BN (P-6m2): setting the minimum direct gap by number of layers

This section looks for the number of layers that brings the minimum direct gap of BN (P-6m2) to 4.620 eV within 0.010 eV. Each run is a PBEsol calculation in FLEUR MaX-R8.1. The crystal structures had been relaxed with rev-vdW-DF2 before these calculations. Calculations are limited to this set: 1, 2, 3 and 4 layers.

Our starting point is 3 layers, with a result of 4.451 eV. Since the value is too low and one run gives no direction, we try 4 layers next, which gives 4.365 eV. The result moved the wrong way, so we turn around and run at 1 layer. This gives 4.620 eV. This value is close enough to the target, and we stop after three runs.